There are 12 crystals of space group Pnma that contain oxygen to choose from. We look for one with a band gap of 6.538 eV, within 0.200 eV, calculating one candidate at a time with mBJ in VASP. A separate relaxation with PBE supplied the crystal structures.

For each candidate, the mean atomic mass is known in advance, as listed below.

| candidate | mean atomic mass (u) |
|---|---|
| LiTaGeO5 | 42.56 |
| ZnSeO4 | 34.72 |
| LiNbGeO5 | 31.56 |
| ZnTeO4 | 42.83 |
| Li3PO4 | 14.47 |
| ScHO2 | 19.49 |
| YAlO3 | 32.78 |
| LuInO3 | 67.56 |
| Li3NO4 | 12.35 |
| Li3AsO4 | 19.97 |
| ZnSO4 | 26.91 |
| PbZrO3 | 69.28 |

Among crystals of space group Pnma that contain oxygen, a higher mean atomic mass has in earlier results mostly gone together with a smaller band gap. The search draws on this tendency.

A first calculation for LuInO3 gives a band gap of 4.294 eV.

The next candidate, ZnTeO4, has a lower mean atomic mass of 42.83 u, since the last result was too low. It gives 2.870 eV.

The result for ZnTeO4 moved away from the target, against the rule of thumb. The mean atomic mass is evidently not all that counts. The search continues. The next candidate, Li3NO4, has a lower mean atomic mass of 12.35 u, since the last result was too low. It gives 7.941 eV.

The last two results define a straight line. It reaches the target at a mean atomic mass of roughly 20.78 u, so Li3AsO4, at 19.97 u, is next. Its value is 6.546 eV.

The tolerance is satisfied. The search ends with this crystal.